The goal is a maximum zone-centre phonon frequency without LO shift of 301 cm⁻¹, within 30 cm⁻¹, among 12 crystals of three elements. Each candidate is calculated in turn, using PBE+rVV10L in VASP.

Known values of mean atomic mass for all candidates:

```
candidate,mean atomic mass (u)
In2AsP (P-4m2),84
Cs2PdC2 (P-3m1),79
SnPb3Te4 (Pm-3m),156
InAlN2 (P3m1),42
LiPd2As (Heusler),74
PbTiO3 (cubic perovskite),61
AlBN2 (P3m1),16
PbZrO3 (cubic perovskite),69
Zn2NCl (P3m1),45
FeSeS (Pmn2_1),56
GaAlN2 (P3m1),31
ZrRu3C (Pm-3m),81
```

Among crystals of three elements, a higher mean atomic mass has mostly gone with a lower maximum zone-centre phonon frequency without LO shift in earlier results, and the search uses this as a guide.

Starting from InAlN2, the calculated maximum zone-centre phonon frequency without LO shift is 698 cm⁻¹. The value lies above the target. Next is PbZrO3, whose mean atomic mass of 69 u is higher, and it gives 537 cm⁻¹. Above target, so we choose a higher mean atomic mass. In2AsP (84 u) gives 285 cm⁻¹. The search is therefore over: this crystal meets 301 cm⁻¹.